# InP (zinc blende): uniaxial strain along z required for a specified band gap

The task is to find the uniaxial strain along z at which the band gap of InP (zinc blende) reaches 0.54 eV, within 0.01 eV. Each run is an LDA calculation in the unnamed plane-wave code. Calculations can be performed at -3, -2.5, -2, -1.5, -1, -0.5, 0, +0.5, +1, +1.5, +2, +2.5 and +3 % only.

Starting at 0 %, the run returns 0.58 eV. The result lies above the target. To find the direction, a second run at +2 % is needed, and it gives 0.44 eV.

From the last two runs, a linear estimate places the target at about +0.57 %. At +0.5 %, the nearest setting available, the result is 0.54 eV. With this result inside the tolerance, the workflow finishes after three runs.